How pressure controls the volume per atom of ZnH6C2 (P2_1/c)

Calculations in the unnamed plane-wave code with rVV10 are used here. They should find the pressure at which ZnH6C2 (P2_1/c) reaches a volume per atom of 9.6 Å³, within 0.1 Å³. For this search, the available settings are 0, 1, 2 and 3 GPa. Values in between cannot be calculated.

The first run, at 3 GPa, gives 8.0 Å³. Our value is too low. Because pressure lowers the volume per atom, the search moves toward 1 GPa. That run gives 8.8 Å³. Closer, but not there. A run further on, at 0 GPa, gives 9.6 Å³. This is within the tolerance. The search ends.